Searching films that contain phosphorus for a target ionisation energy

This search goes through 10 films that contain phosphorus looking for an ionisation energy of 6.03 eV within 0.04 eV. The ionisation energy of each candidate comes from a separate rSCAN calculation in VASP 6.6.1. Before these calculations, the crystal structures had been relaxed with PBE. The table below lists the band gap of each candidate, taken from earlier calculations.

```
candidate,crystal structure,film,band gap (eV)
AlGa2P2N(010),Cm,7.3 Å,2.04
Al5As2P3(11-20),R3m,7.9 Å,1.59
AlP(11-20),wurtzite,15.5 Å,2.22
Al2AsP(11-20),R3m,9.9 Å,1.19
Al5As3P2(110),–,"10 Å, P at the surface",1.12
Al3PN2(110),Cmc2_1,15.1 Å,2.82
Al2InAs2P(100),Imm2,6.1 Å,0.68
GaP(0001),R-3m,6.4 Å,2.02
Na5SrCaP3(100),I-4m2,9.9 Å,0.23
AlGaPN(11-20),P3m1,10.6 Å,0.67
```

Among films that contain phosphorus, a larger band gap has mostly gone with a higher ionisation energy in earlier results, and the search uses this to choose candidates. Our first calculation is for Al2InAs2P(100), with a result of 5.59 eV. Since we fell short, the next choice is Al5As3P2(110), with a larger band gap of 1.12 eV. Its result is 5.73 eV. The last two results, joined by a straight line, point to a band gap near 2.06 eV. Running AlGa2P2N(010), whose band gap of 2.04 eV is the nearest among those left, gives 5.84 eV. That is too low, so we move to a crystal with a larger band gap: AlP(11-20), at 2.22 eV. It gives 6.02 eV. This crystal meets the target within the tolerance. The search took four runs in total.